Calculations with optB88-vdW in CP2K search 10 crystals that contain fluorine for a minimum direct gap of 6.22 eV, within 0.30 eV. One candidate is calculated at a time. The table lists the candidates with their known mean atomic mass.

\begin{tabular}{lrr}
\hline
candidate & structure & mean atomic mass (u) \\
\hline
KF & rock salt & 29.0 \\
InF3 & R-3c & 43.0 \\
K2NaInF6 & Fm-3m & 33.0 \\
CsHgF3 & cubic perovskite & 78.1 \\
CdF2 & fluorite & 50.1 \\
CuBiNF & P3m1 & 76.4 \\
K2NaScF6 & Fm-3m & 26.0 \\
LiF & rock salt & 13.0 \\
NaLiMg2F6 & Amm2 & 19.3 \\
SnAsF & P3m1 & 70.9 \\
\hline
\end{tabular}

For crystals that contain fluorine, earlier results link a higher mean atomic mass with a smaller minimum direct gap in most cases. The choice of the next candidate followed this rule. The search starts with InF3. The result is 3.90 eV. The result is too low. The next crystal, NaLiMg2F6, has a lower mean atomic mass of 19.3 u. It yields 6.83 eV. A linear estimate from the last two results gives a mean atomic mass of about 24.2 u. The closest remaining crystal is K2NaScF6, at 26.0 u. Its result is 7.11 eV. The result for K2NaScF6 goes against the rule of thumb. It lies further from the target. Factors other than the mean atomic mass matter as well. The search goes on. As the result exceeds the target, the search turns to a crystal with a higher mean atomic mass, namely K2NaInF6 (33.0 u), and obtains 5.35 eV. The last two results define a straight line. It reaches the target near a mean atomic mass of 29.5 u. KF, with 29.0 u, is closest. It yields 6.27 eV. This is the crystal that was looked for. No further crystals were checked.